## Which of the crystals that contain gallium has the desired band gap?

Which of 13 crystals that contain gallium has a band gap of 2.58 eV, within 0.20 eV? To find out, the band gap is calculated for one candidate at a time with r2SCAN+D4 in VASP. The structures used here were not relaxed with the same method but had been relaxed beforehand with PBE. Below, the candidates are listed together with their mean atomic mass, which is already known.

```
candidate,mean atomic mass (u)
GaIn4As2N3 (R3m),72
GaIn3O6 (R32),51
Ga2InSb2As (P3m1),95
Ga2CdO4 (spinel),45
Lu2GaInO6 (P-6m2),63
LuAl6GaO12 (R3),30
NaLi2Ga3Se3S3 (P31m),48
GaInCu2O4 (P-3m1),47
MgGaInO4 (R3m),39
AlGa2In3Cu6O12 (P-31m),45
CaGa2P2 (P6_3/mmc),48
Ga3Sb2As (P3m1),88
Al3GaO6 (Cm),25
```

For crystals that contain gallium, earlier results suggest that the mean atomic mass and the band gap tend to move in opposite directions: a higher mean atomic mass mostly comes with a smaller band gap. This guides the choice of candidates. The search begins with AlGa2In3Cu6O12, which yields 0.74 eV. Being below the target, the result points toward a lower mean atomic mass, so we calculate LuAl6GaO12 (30 u) and find 5.39 eV. If the last two results are joined by a straight line, the target falls at a mean atomic mass of about 39 u. The nearest candidate still available is MgGaInO4, at 39 u, with a result of 2.48 eV. This crystal is therefore the one the search was looking for.